The aim was to find which of 12 crystals of three elements had a volume per atom of 13.06 Å³, within 0.60 Å³. The volume per atom was calculated for one candidate at a time with PET-OMAD-S+D3(BJ) in UPET 0.3.1. For all candidates, the mean atomic mass was known beforehand:

| candidate | mean atomic mass (u) |
|---|---|
| ZrGe2N4 (R3m) | 41.8 |
| ZrSiSe (P4/nmm) | 66.1 |
| Y3Ge6N11 (P4bm) | 42.8 |
| Ca3SbN (Pm-3m) | 51.2 |
| Zn7Se3S4 (R3m) | 58.8 |
| Ge2SiN4 (I-42d) | 32.8 |
| Al2BN3 (Cmc2_1) | 17.8 |
| MgCdTe2 (P-4m2) | 98.0 |
| GaInN2 (R-3m) | 53.1 |
| In3AsP2 (Imm2) | 80.2 |
| GeSn5C6 (P31m) | 61.5 |
| Ge2SiN4 (Pm) | 32.8 |

For crystals of three elements, earlier results indicated that the volume per atom was mostly larger when the mean atomic mass was higher. Candidates were picked on that basis.

1. For Ca3SbN, the first candidate, the result was 21.16 Å³.
2. Above target, so the search moved to a lower mean atomic mass: Ge2SiN4 (I-42d) (32.8 u) gave 10.55 Å³.
3. The result lay below the target. The next candidate, ZrGe2N4, had a higher mean atomic mass (41.8 u) and gave 11.09 Å³.
4. Below target, so the search moved to a higher mean atomic mass: Y3Ge6N11 (42.8 u) gave 12.73 Å³.

With this result inside the tolerance, the crystal was identified and no further candidates were examined. The search used four runs.